At which biaxial strain in the (0001) plane does the volume per atom of PtSnS4 (P-3m1) reach 20.179 Å³, within 0.010 Å³? We answer this with PBE+D3(BJ) calculations in VASP 6.6.1. The choice of setting is limited to -1, 0, +1 and +2 %.

The search begins at 0 %, which gives 20.092 Å³. So far the value is too low. We know that stretching a crystal usually gives it more volume. The search therefore moves to +2 % and obtains 20.259 Å³. Drawing a straight line through the last two results gives about +1.0 %. At +1 %, the nearest setting, the result is 20.181 Å³. The target is met within the tolerance, and the search is complete.